The goal is an effective electron mass of 0.376 mₑ, within 0.030 mₑ. The candidates are 15 crystals of two elements. We compute them one by one using PBE+D3(BJ) in CP2K. Here is the minimum direct gap of each candidate. We know these from earlier calculations.

| candidate | minimum direct gap (eV) |
|---|---|
| SrCl2 (fluorite) | 5.55 |
| SiS2 (Ibam) | 2.90 |
| MgTe (zinc blende) | 2.25 |
| Ba3Sn2 (P4_32_12) | 0.59 |
| AlP (R-3m) | 0.72 |
| GaAs (zinc blende) | 0.32 |
| K2Te (antifluorite) | 2.21 |
| GeS2 (P3_221) | 1.83 |
| InP (zinc blende) | 0.55 |
| MgI2 (CdI2 type) | 3.48 |
| PbO (P4/nmm) | 2.00 |
| In2Te5 (I4/m) | 0.97 |
| Ge3N4 (P6_3/m) | 1.97 |
| Ga2S3 (Cc) | 1.68 |
| K2S (antifluorite) | 2.71 |

For crystals of two elements, a larger minimum direct gap mostly goes with a larger effective electron mass. That is what earlier results show. So it guides which candidate we pick. We start with MgTe. The result is 0.161 mₑ. Too low. We move to MgI2, whose minimum direct gap is larger at 3.48 eV. That gives 0.467 mₑ. Use the last two results for a linear estimate. It gives a minimum direct gap near 3.11 eV. The best match left is SiS2, at 2.90 eV, which gives 0.931 mₑ. The rule of thumb fails for SiS2. Its result is further from the target. The minimum direct gap is only part of the picture. With the result above the target, K2S follows, having a minimum direct gap of 2.71 eV, which is smaller. Its result is 0.363 mₑ. That is close enough to the target. This crystal is the one, and it took four runs to find.